Finding the biaxial strain in the (100) plane that gives NbCr2WN2 (P4/nmm) a chosen volume per atom

The question here is at which biaxial strain in the (100) plane the volume per atom of NbCr2WN2 (P4/nmm) reaches 11.13 Å³, to within 0.02 Å³. We answer it with PBE calculations in the unnamed code. Keep in mind that the search is limited to the settings -1.5, -0.75, 0, +0.75 and +1.5 %, because runs can only be carried out at these.

We begin at +0.75 % and obtain 11.09 Å³. The result so far is too low. Since stretching a crystal usually gives it more volume, the next setting should lie on the side that corrects this, so we ran +1.5 %, which gave 11.20 Å³. Here the search stops without success. Settings +0.75 % and +1.5 % sit next to each other, and their results fall on either side of 11.13 Å³, but neither is close enough. The nearer one is +0.75 %, which gave 11.09 Å³. Drawing a straight line between the two results puts the target at roughly +1.02 %.